**Choice of a crystal among crystals of space group Pm by minimum direct gap**

Of 13 crystals of space group Pm, one is sought whose minimum direct gap comes to 3.6 eV, within 0.1 eV. Each candidate is calculated in turn with HSE06@PBE in GPAW. Relaxation of the crystal structures was done first, with PBE.

The table lists the known mean atomic mass of every candidate.

```
candidate	mean atomic mass (u)
Al2GaBP4	32.30
KNaH2Se2	37.01
HfSi2Ge3N8	40.33
Cs3KAg2As2	100.43
Si4GeSnN8	29.70
Al2GaInP4	45.30
Na2SbH2Cl	34.20
ZrSi5N8	24.55
Al2GaSb2As	73.69
CdSnO2	65.78
Si7SnC8	25.71
GaAl3N4	25.84
ZrSi2N4	29.06
```

Among crystals of space group Pm, a higher mean atomic mass has mostly gone with a smaller minimum direct gap in earlier results, and the search uses this as a guide.

The calculation for CdSnO2 comes first and yields 1.2 eV. The result is too low. A crystal with a lower mean atomic mass follows, ZrSi5N8 at 24.55 u, and gives 4.1 eV. A linear estimate from the last two results points to a mean atomic mass of about 31.66 u. The closest remaining candidate is Al2GaBP4, at 32.30 u, which gives 1.7 eV. A straight line through the last two results puts the target at a mean atomic mass of about 26.16 u. Of the crystals left, GaAl3N4 comes nearest (25.84 u) and gives 4.7 eV. By a linear estimate, the target lies at a mean atomic mass of about 28.21 u. The next candidate is ZrSi2N4, nearest at 29.06 u, with a result of 3.6 eV. Its result meets the target of 3.6 eV within the tolerance, and the search among the crystals ends.